Films with (11-20) faces that contain arsenic: screening by ionisation energy

Target: an ionisation energy of 5.83 eV ± 0.03 eV, sought among 9 films with (11-20) faces that contain arsenic. Each candidate is a separate HSE06 calculation in VASP. Geometry relaxation was done separately with PBE, and the resulting structures were used as they stood.

The candidates and their band gaps, as obtained in earlier calculations, are as follows:

| candidate | crystal structure | film | band gap (eV) |
|---|---|---|---|
| In6BiSb3As2(11-20) | – | 7 Å, As at the surface | 0.80 |
| Al5As4P(11-20) | R3m | 4.0 Å | 2.71 |
| Li2Zn2AsP(11-20) | R3m | 4.1 Å | 2.27 |
| Mg2Sn2SbAs3(11-20) | – | 9 Å, Sb at the surface | 0.93 |
| Al5B5As8P2(11-20) | – | 9 Å, P at the surface | 1.03 |
| GaInSbAs(11-20) | R3m | 8.8 Å | 1.38 |
| In4SbAsP2(11-20) | – | 9 Å, As at the surface | 1.40 |
| In2AsP(11-20) | R3m | 4.3 Å | 2.36 |
| Al2Ga2SbAs3(11-20) | R3m | 10.4 Å | 1.31 |

Earlier results for films with (11-20) faces that contain arsenic show that those with a larger band gap mostly have a higher ionisation energy, and this guided the choice of candidates.

The first candidate is Li2Zn2AsP(11-20), with an ionisation energy of 4.59 eV. The value is below the target, so Al5As4P(11-20) is chosen for its larger band gap of 2.71 eV. Its result is 6.19 eV. To bring the value down, a candidate with a smaller band gap is needed. In2AsP(11-20), whose band gap is 2.36 eV, gives 5.66 eV. The search was closed at this point. Its rule, together with the values found so far, narrows the band gap of the crystal sought to between 2.36 eV and 2.71 eV. None of the candidates still untried lies within that range, and the closest result remains In2AsP(11-20)'s, at 5.66 eV.